At which pressure does the band gap of Si2N2O (Cmc2_1) come to 7.2 eV, within 0.1 eV? The question is addressed by calculations with HSEsol, carried out in VASP. The geometries come from an earlier relaxation with PBEsol. Calculations are available only at 0, 4, 8 and 16 GPa, so the question can be answered only for these settings.

Starting at 0 GPa, the calculation returns 6.5 eV.
Because the opening run at the extreme end of the range already produced a value below the target, the search could move in one direction only. At 4 GPa the result was 6.8 eV.
From a straight line through the latest two points, the target is expected at about 9.3 GPa. The next run therefore uses 8 GPa, the closest available setting, and yields 7.0 eV.
The direction of the last step was correct, but the target was not reached. Continuing to 16 GPa gives 7.2 eV.
That value is acceptable, and the search is complete.